### A wanted mean nearest-neighbour distance for GaInAsN (P3m1) by adjusting the strain along [0001] under uniaxial stress

The aim is the strain along [0001] under uniaxial stress at which GaInAsN (P3m1) has a mean nearest-neighbour distance of 2.129 Å, to within 0.001 Å. Calculations use PET-OMAD-S in UPET 0.3.1. Runs are restricted to -1.2, 0, +1.2 and +2.4 %, and the search is confined to these settings.

The first run, at 0 %, gives 2.134 Å. It is known that stretching a crystal usually moves its atoms apart. Because the current value is too high, the next run used -1.2 % and obtained 2.129 Å. This is within the tolerance. The search is complete after two runs.